Which of the point defects in crystals that contain phosphorus has the change in volume per atom we need

Goal: find, among 11 point defects in crystals that contain phosphorus, a crystal whose change in volume per atom is 1.054 % give or take 0.100 %. Method: LDA, code: GPAW 26.7.0, one crystal per run. For each candidate, the distance to the site's neighbours is known from earlier calculations and is given in the following table.

<table>
<tr><th>candidate</th><th>crystal structure</th><th>defect</th><th>mean distance to neighbours (Å)</th></tr>
<tr><td>Al5AsP4</td><td>R3m</td><td>S-doped, cell of 40 atoms</td><td>2.410</td></tr>
<tr><td>Al6As5P</td><td>Cm</td><td>Sb-doped, cell of 24 atoms</td><td>2.563</td></tr>
<tr><td>InTlP2</td><td>Cm</td><td>25% Ge, −2% biaxial strain in the (11-20) plane</td><td>2.597</td></tr>
<tr><td>Al3In2AsP4</td><td>Imm2</td><td>25% Si</td><td>2.532</td></tr>
<tr><td>Al4GaP5</td><td>I-4</td><td>Ge-doped, cell of 30 atoms</td><td>2.421</td></tr>
<tr><td>AlGa3As2P2</td><td>Pm</td><td>16.7% Si, +1.6% biaxial strain in the (001) plane</td><td>2.335</td></tr>
<tr><td>Al3AsP2</td><td>I-4m2</td><td>Ge-doped, cell of 30 atoms</td><td>2.380</td></tr>
<tr><td>Hf3Si3P8</td><td>Imm2</td><td>Zr-doped, cell of 28 atoms</td><td>2.599</td></tr>
<tr><td>Al3GaP4</td><td>Cc</td><td>12.5% C</td><td>2.002</td></tr>
<tr><td>ZnCdPF</td><td>P-6m2</td><td>Ge-doped, cell of 32 atoms</td><td>2.453</td></tr>
<tr><td>Ga2SbP</td><td>R3m</td><td>12.5% Cd</td><td>2.586</td></tr>
</table>

For point defects in crystals that contain phosphorus, earlier results show a change in volume per atom that is mostly larger where the distance to the site's neighbours is larger. We let this guide which candidate to try.

The first candidate is Ga2SbP with 12.5% Cd. Its change in volume per atom comes out as 1.201 %.

That is too high, so next we take a crystal with a smaller distance to the site's neighbours: Sb-doped Al6As5P, whose distance to the site's neighbours is 2.563 Å. It gives 2.078 %.

The result for Sb-doped Al6As5P moved away from the target, against the rule of thumb, so the distance to the site's neighbours is not all that counts. We carry on with the search. To bring the value down we choose a smaller distance to the site's neighbours: Ge-doped ZnCdPF has 2.453 Å and gives 1.088 %.

This is within the tolerance, so the search ends with this crystal after three runs.